Target mean nearest-neighbour distance of Sc2InN3 (Immm): scan over pressure

Calculations with PBE in VASP were used to find the pressure giving Sc2InN3 (Immm) a mean nearest-neighbour distance of 2.2410 Å, within 0.0010 Å. Only the settings 0, 2, 4 and 6 GPa were available for the runs.

The first run, at 0 GPa, gave 2.2483 Å. So far the value had been too high. It is known that pressure usually brings the atoms closer together. On that basis 4 GPa was chosen next, and it gave 2.2336 Å. A linear estimate from the last two runs put the target at about 2.0 GPa. The run was made at 2 GPa, the nearest available, and gave 2.2408 Å. With this the target was reached within the tolerance. The search took three runs in total.